The question to be answered is at which pressure the band gap of NaTaN2 (R-3m) reaches 1.155 eV, within 0.005 eV. It is answered by calculations with PBEsol in VASP. Only a limited set of settings is available for the calculations, namely 0, 2.5, 5, 7.5 and 10 GPa.

At 0 GPa, the calculation yields 1.230 eV. The first run was made at the extreme setting, and the value obtained is too high. Only settings on one side remain, so 5 GPa is taken next. It gives 1.180 eV. If the last two points are joined by a straight line, the target is met at roughly 7.5 GPa. At 7.5 GPa, the nearest setting that can be used, the result is 1.156 eV. Since this lies within the tolerance, no further run is needed.